Here the share of Zn replaced by Cd is varied until the formation energy of Zn5Te2Se2S (Cm) comes to -0.546 eV/atom, allowing 0.002 eV/atom either way. Each run is a PBE calculation in VASP. Only the following settings can be run: 0, 20, 60, 80 and 100 %.

A first run at 0 % comes out at -0.601 eV/atom. At an end of the range, the first value was too low. There is nothing further out to try, so the search steps inward to 60 %, where the value is -0.554 eV/atom. The direction was right, but the step was too short. At 80 % the result is -0.547 eV/atom. This result is close enough to -0.546 eV/atom, and the search ends after three runs.